### Search for a target mean nearest-neighbour distance among crystals of three elements

The aim is to find which of 12 crystals of three elements has a mean nearest-neighbour distance of 2.569 Å, within 0.030 Å. The mean nearest-neighbour distance is calculated with SevenNet-0 in SevenNet 0.13.0, one candidate at a time. The mean atomic mass of each candidate is already known and is listed in the table below.

\begin{tabular}{lr}
\hline
candidate & mean atomic mass (u) \\
\hline
NiPtGe3 (P3m1) & 94 \\
K2LiF6 (P-62m) & 22 \\
MgZnO2 (Cmmm) & 30 \\
LiFeP (P4/nmm) & 31 \\
Y2Zr3Al3 (Amm2) & 67 \\
TaNbO5 (Pmm2) & 51 \\
HfTiO (P2/c) & 81 \\
CoNi2Sn6 (P-3m1) & 99 \\
HfTi2N3 (I4/mmm) & 53 \\
GaCu6Sn (P-6m2) & 71 \\
Ti3SnO8 (P-4) & 33 \\
AlCuAu (half-Heusler) & 96 \\
\hline
\end{tabular}

Among crystals of three elements, a higher mean atomic mass has mostly gone with a larger mean nearest-neighbour distance in earlier results, and the search makes use of this.

The first candidate is TaNbO5, whose mean nearest-neighbour distance comes out as 1.897 Å. The value falls short of the target. The next choice is AlCuAu, which has a higher mean atomic mass of 96 u, and the calculation gives 2.562 Å. Since this result is within the tolerance of the target value, the search among the candidates is complete.